I search 10 crystals of four elements for a volume per atom of 11.81 Å³, within 0.80 Å³. Each candidate gets its own PBE calculation in GPAW 26.7.0.

For each candidate, the mean atomic mass is already known. The table gives it.

```
candidate   structure  mean atomic mass (u)
ZrTiW2Si4          Pm                  77.4
TiCd2SiO6      P4/mmm                  39.7
Li2ZnCdP2       P-4m2                  42.3
TiNbSiC        P4/mmm                  45.2
K2HgSnCl6      P4/mmm                  61.0
KLaAl2Ge2        Pmm2                  62.9
MgHfSi2O7          C2                  33.7
Cu2Au2TeSe       Amm2                 121.3
Sr2InCdBi4      I-4m2                 154.8
K4ZnBiAs          R3m                  72.2
```

I let earlier results for crystals of four elements guide the choice. In those, the volume per atom is mostly larger where the mean atomic mass is higher. I start with K4ZnBiAs, which gives 41.67 Å³. The value is too high. Next is MgHfSi2O7, with a lower mean atomic mass of 33.7 u, and it gives 11.85 Å³. This lies within the tolerance, so the search ends with this crystal after two runs.